This section asks which share of Ga replaced by Al gives GaAs (zinc blende) a mean nearest-neighbour distance of 2.4862 Å, within 0.0006 Å, and answers it with PBE calculations in GPAW. Calculations can be done at 0, 25, 50, 75 and 100 % and at no other setting.

The first value, obtained at 0 %, is 2.4970 Å. A value that is too high at the outermost setting leaves a single direction open. The search therefore continues with 25 % and obtains 2.4882 Å. The direction was right, but the step was too short. A run further on, at 50 %, gives 2.4864 Å. This is within the tolerance, and the search ends.